**Finding the pressure at which TiSnC2 (R-3m) reaches a chosen lattice parameter c**

For TiSnC2 (R-3m), the question is what pressure gives a lattice parameter c of 15.758 Å, within 0.009 Å. Runs at different settings were calculated in SIESTA with PBE. Calculations can only be carried out at the following settings: 0, 1.5, 3 and 6 GPa.

A first run is made at 0 GPa, and it gives 15.807 Å.

At this stage the value is too high. Since pressure usually shortens the lattice parameters, the search moved to 3 GPa, and the calculation there gave 15.712 Å.

A linear estimate from the last two runs gives about 1.5 GPa. The next run is therefore made at 1.5 GPa, the nearest available setting, and gives 15.759 Å.

This meets the target: at 1.5 GPa, the value is 15.759 Å, after three runs in total.